The question is at which pressure the lattice parameter a of LaYMgO4 (I4mm) reaches 3.7934 Å, within 0.0030 Å. Calculations with MS2 in VASP answer it. Runs are available only at the following settings: 0, 2, 4 and 6 GPa.

The search starts at 0 GPa. The value there is 3.8266 Å.

The value so far is too high. It is known that pressure usually shortens the lattice parameters. The next setting is chosen on the side this points to. That setting is 4 GPa. It gives 3.7915 Å.

This lies within the tolerance, and the search ends.

Interpolation between the runs puts exactly 3.7934 Å at about 3.78 GPa.